The search concerns 10 films that contain selenium, of which one with an ionisation energy of 5.430 eV (within 0.060 eV) is wanted. Each ionisation energy is calculated separately with PBE in Quantum ESPRESSO.

For each candidate, the band gap from earlier calculations is shown in the table.

```
candidate	crystal structure	film	band gap (eV)
Cd3Te2Se(010)	Imm2	6.9 Å	1.5
BaPSe3(010)	P2_1/c	8.1 Å	0.1
Cd4Se3S(010)	Cm	6.5 Å	1.7
CsRbAu2Se2(010)	Amm2	7.2 Å	1.7
SnPb4SeS4(100)	I4mm	8.5 Å	1.2
PbSe(110)	rock salt	11.0 Å	0.1
ZnCd2Se2S(010)	Cm	6.3 Å	1.7
Bi2Se3(001)	Pnma	5.7 Å	0.8
Pb2SeS(11-20)	R-3m	4.3 Å	1.7
KIn2AgSe2(11-20)	P-3m1	8.1 Å	0.6
```

It is known from earlier results for films that contain selenium that the ionisation energy is mostly higher when the band gap is larger. The search is directed accordingly. As the first candidate, ZnCd2Se2S(010) is calculated, and its ionisation energy comes out as 5.751 eV. This is too high, so a crystal with a smaller band gap is taken next: SnPb4SeS4(100), with 1.2 eV. It gives 4.610 eV. Too low a value is obtained, so the search moves to a larger band gap. For Cd3Te2Se(010), with 1.5 eV, the result is 5.415 eV. This crystal matches the target of 5.430 eV, and the search is stopped.